The question is at what strain along [0001] under uniaxial stress the c-axis product of resistivity and mean free path of WC (WC type) reaches 27.1 ×10⁻¹⁶ Ω m², to within 0.4 ×10⁻¹⁶ Ω m². It is answered by calculations with PBEsol in VASP. Worth bearing in mind that runs are limited to -2.4, -1.2, 0, +1.2 and +2.4 %.

We begin at 0 %, which gives 28.1 ×10⁻¹⁶ Ω m². That is too high, and one run does not show which way to go, so a second run is made at +2.4 %. It gives 24.0 ×10⁻¹⁶ Ω m². The target lies between the results at 0 % and +2.4 %, so the next run is at +1.2 %, between the two. It gives 26.0 ×10⁻¹⁶ Ω m². Search ends without a match. The target of 27.1 ×10⁻¹⁶ Ω m² falls between the results for 0 % and +1.2 %, adjacent settings, and both miss by more than the tolerance. Best available: 0 %, giving 28.1 ×10⁻¹⁶ Ω m². Linear interpolation puts the target at roughly +0.6 %.

Full list of runs, earliest at the top:

```
strain (%)  c-axis product of resistivity and mean free path (×10⁻¹⁶ Ω m²)
0                                                                     28.1
2.4                                                                   24.0
1.2                                                                   26.0
```